Which of the crystals of space group Pnnm had the wanted minimum direct gap

Which of 15 crystals of space group Pnnm had a minimum direct gap of 2.05 eV, within 0.08 eV? The minimum direct gap was calculated for one candidate at a time with HSE06 in VASP. The calculations started from structures that had already been relaxed with r2SCAN. The table gives the mean atomic mass of each candidate, known in advance.

```
candidate  mean atomic mass (u)
OsP2                       84.1
AlSe                       53.0
AlS                        29.5
FeSe2                      71.3
SiC                        20.0
RuSb2                     114.9
MgNb2S4                    48.3
SiSn                       73.4
OsSb2                     144.6
OsS2                       84.8
GaS                        50.9
InSe                       96.9
GaSe                       74.3
Cs2O                       93.9
RuP2                       54.3
```

Among crystals of space group Pnnm, a higher mean atomic mass had mostly gone together with a smaller minimum direct gap in earlier results. The search made use of this. The calculation for OsSb2, the first candidate, gave 1.40 eV. Too low, and the search moved to a lower mean atomic mass, choosing InSe (96.9 u), which gave 2.01 eV. The match was close enough to 2.05 eV, and the search among the crystals ended with this one.